Finding the biaxial strain in the (001) plane that gives SrLi2Ga2 (I4/mmm) a wanted volume per atom

Question: at what biaxial strain in the (001) plane is the volume per atom of SrLi2Ga2 (I4/mmm) equal to 21.63 Å³, within 0.05 Å³? Method: PBEsol calculations with GPAW 26.7.0. Keep in mind that runs can be done at 0, +1, +2 and +3 % and nowhere in between.

The first run, at +1 %, gives 21.95 Å³.

Because stretching a crystal usually gives it more volume, a value that is too high points to 0 %. That run gives 21.65 Å³. That is close enough to the target of 21.63 Å³, and we are done after two runs.